A maximum zone-centre phonon frequency without LO shift of 388.99 cm⁻¹ is wanted, within 20.00 cm⁻¹. The candidates are 14 crystals of space group P-4m2. Each is calculated in turn, with MACE-MPA-0+D3(BJ) in MACE.

For each candidate, volume per atom has already been calculated. The results are given in the table.

| candidate | volume per atom (Å³) |
|---|---|
| CaZnO2 | 13.029 |
| In2AsP | 27.233 |
| GaAlN2 | 10.912 |
| CdHgI4 | 40.125 |
| In2PN | 19.850 |
| B2SbAs | 15.629 |
| Al3BP2N2 | 12.722 |
| RbTiCuN2 | 16.472 |
| Hg2TeSe | 32.517 |
| Bi2SBr2O | 23.445 |
| NbBiO4 | 12.239 |
| YScN2 | 16.119 |
| YGaN2 | 14.592 |
| GaIn3P4 | 24.492 |

The choice is guided by earlier results for crystals of space group P-4m2. In these, a larger volume per atom mostly went with a lower maximum zone-centre phonon frequency without LO shift.

A first calculation is made for NbBiO4. It gives 625.02 cm⁻¹. The result is too high. A larger volume per atom is therefore sought. Bi2SBr2O is chosen (23.445 Å³), and it gives 338.60 cm⁻¹. From a straight line through the last two results, about 21.474 Å³ is expected for the volume per atom. In2PN is nearest among those left, with 19.850 Å³. It gives 429.02 cm⁻¹. The search ends without a match. From the results so far and the search rule, the wanted crystal should have a volume per atom between 19.850 Å³ and 23.445 Å³. No untried candidate falls in this range. The closest result was obtained for In2PN, at 429.02 cm⁻¹.